At which biaxial strain in the (0001) plane does the maximum zone-centre phonon frequency without LO shift of Hg2SeS (P3m1) come to 232 cm⁻¹, within 1 cm⁻¹? Runs with PBEsol in Quantum ESPRESSO 7.5 were made to find out. Runs were possible only at the following settings: -2.4, -1.2, 0, +1.2 and +2.4 %.

The search began at 0 %, which gave 242 cm⁻¹. Too high so far. One run alone could not show the direction, and a second was made at -2.4 %, with 256 cm⁻¹. The last two runs, joined by a straight line, met the target near +1.7 %. The next run used +1.2 %, as near as was available, and gave 237 cm⁻¹. A linear estimate from the last two runs put the target at about +2.1 %. The run was made at +2.4 %, the nearest available, and gave 232 cm⁻¹. The value lay within the tolerance, which ended the search.